For Al4Sb3P (P-43m), we vary the strain along [111] under uniaxial stress until the minimum direct gap matches 0.956 eV to within 0.009 eV, calculated with PBE+D3 in Quantum ESPRESSO. Calculations are available only at 0, +1, +2 and +3 %.

The first run, at +2 %, gives 0.898 eV. The value is too low. To learn which way to move, a second run at +3 % is made, giving 0.825 eV.

Linear estimation from the two latest runs gives about +1.2 %. The nearest available setting is +1 %, which returns 0.961 eV. The search is complete after three runs, since this value matches the target within the tolerance.